Goal: find the thickness of a film with (100) faces at which AlFeF5 (Immm) has an electron affinity of 4.575 eV, within 0.010 eV. We use PBE calculations in Quantum ESPRESSO. Values are available at 3.6, 5.4, 7.2 and 9 Å. Other settings have no entries.

We start at 7.2 Å. This gives 4.512 eV. This is too low. One run does not show which way to go, so a second run is made at 5.4 Å. It gives 4.571 eV. That is within the tolerance. In total the search took two runs.